Using HSE06 in VASP 6.6.1, I searched for the shear strain between [110] and [001] at which Mg4TiSnO8 (F-43m) has a band gap of 4.728 eV, within 0.009 eV. The crystal structures had been relaxed with r2SCAN before these calculations. As for the grid, it covers 0, +1.5, +3 and +4.5 % and nothing in between, since no other settings could be run.

A first run at 0 % yields 4.781 eV. With the first run at the end of the range already too high, the search could only move one way. Running +3 % gave 4.670 eV. A straight line through the last two runs reaches the target at about +1.4 %. The nearest available setting is +1.5 %, which gives 4.730 eV. Close enough: the result is within tolerance, and three runs were needed in total.

Below is each run mentioned above, listed in the order it was made.

```
strain (%),band gap (eV)
0,4.781
3,4.670
1.5,4.730
```